Share of Ga replaced by Al needed for a target lattice parameter a in GaInSb2 (P3m1)

Target: a lattice parameter a of 4.462 Å for GaInSb2 (P3m1), within 0.001 Å. Setting varied: share of Ga replaced by Al. Method: PBEsol in Quantum ESPRESSO. Values are available at 0, 33.3, 66.7 and 100 %. Other settings have no entries.

The search begins at 33.3 %, with a result of 4.454 Å. This is below the target, and the direction is not yet known. The next run is at 0 % and gives 4.448 Å.

A straight line through the last two runs reaches the target at about 78 %. The nearest available setting is 66.7 %. It gives 4.457 Å. The last step went the right way but not far enough. The next run is at 100 %, further on. It gives 4.462 Å. The run at 100 % gives 4.462 Å and meets the target of 4.462 Å. It took four runs in all.